We calculate the elastic constant C44 of 8 crystals that contain hafnium with PET-OMat-S in UPET 0.3.1, one candidate at a time, until one comes within 4.00 GPa of 50.00 GPa. Earlier calculations give the formation energy of all candidates, collected in the following table.

| candidate | formation energy (eV/atom) |
|---|---|
| NaLi2HfCuSe4 (P-42m) | -1.0651 |
| Hf3SiN4 (Pm-3m) | -1.2083 |
| Hf2Ni3S2 (R-3m) | -0.5531 |
| HfNbAlN3 (P3m1) | -1.2752 |
| Hf2NiRuSi2 (R-3m) | -0.3502 |
| Hf2TaNbC2N2 (R3m) | -1.1528 |
| Hf2VN3 (I4/mmm) | -1.5505 |
| Zr4HfN5 (R-3m) | -1.8183 |

Earlier results for crystals that contain hafnium show that those with a higher formation energy mostly have a lower elastic constant C44. This guides which candidate to try next.

The first candidate is HfNbAlN3, and its elastic constant C44 comes out at 153.39 GPa. Above target. Going to a higher formation energy, we calculate Hf2Ni3S2 (-0.5531 eV/atom) and get 52.68 GPa. That matches 50.00 GPa within the tolerance, so this crystal is the one, found after two runs.